Among 8 crystals that contain antimony, we search for one with a band gap of 4.089 eV within 0.040 eV, calculating each candidate separately with r2SCAN50 in VASP. The calculations used crystal structures that had been relaxed beforehand with HSE06.

For every candidate, the mean atomic mass is known beforehand, as shown below.

```
candidate    structure  mean atomic mass (u)
RhIr3Sb4Se4         R3                 123.5
Ga4SbAs3        Cmc2_1                  78.2
RhSbSe           P2_13                 101.2
Rh3IrSb4Se4         R3                 108.7
Ga4SbAs3        P6_3mc                  78.2
RhIrSb2Se2        P2_1                 116.1
Ga4SbAs3            Pm                  78.2
IrSbSe           P2_13                 131.0
```

The next candidate was chosen using a trend from earlier results for crystals that contain antimony: a higher mean atomic mass mostly goes with a larger band gap.

The first candidate is IrSbSe, and its band gap comes out as 4.398 eV.

The value lies above the target. The next candidate, RhIrSb2Se2, has a lower mean atomic mass of 116.1 u and gives 3.818 eV.

From a straight line through the last two results, the target should lie at a mean atomic mass of about 123.1 u. RhIr3Sb4Se4, at 123.5 u, is the nearest of those left and gives 4.099 eV.

This crystal meets the target within the tolerance, which ended the search after three runs.